Which of 9 crystals that contain scandium has a band gap of 3.30 eV, within 0.10 eV? The band gap is calculated with r2SCAN+SOC in the unnamed code, one candidate at a time. The following table lists the mean atomic mass of each candidate, which is already available.

| candidate | structure | mean atomic mass (u) |
|---|---|---|
| ScRuGe2 | Heusler | 72.8 |
| ScTaN2 | P6_3/mmc | 63.5 |
| ScAl3N4 | P-43m | 22.7 |
| ScGa3N4 | P-43m | 38.8 |
| YSc2N3 | P2_1/m | 36.8 |
| La3ScO | Pm-3m | 95.5 |
| LuScAs2O8 | I-4m2 | 41.5 |
| ScSe | rock salt | 62.0 |
| ScSb | rock salt | 83.4 |

Since earlier results for crystals that contain scandium mostly pair a higher mean atomic mass with a smaller band gap, the candidates are chosen accordingly. The first candidate is ScRuGe2, with a band gap of 0.00 eV. Being below the target, this calls for a lower mean atomic mass. ScAl3N4, at 22.7 u, gives 3.74 eV. A linear estimate from the last two results places the target near a mean atomic mass of 28.6 u. The closest remaining candidate is YSc2N3, at 36.8 u, with 0.40 eV. After three runs, the search was closed without finding the sought crystal. The results indicate that a match requires mean atomic mass from 22.7 u to 36.8 u. None of the candidates not yet computed lies within these bounds. The best result was 3.74 eV, obtained for ScAl3N4.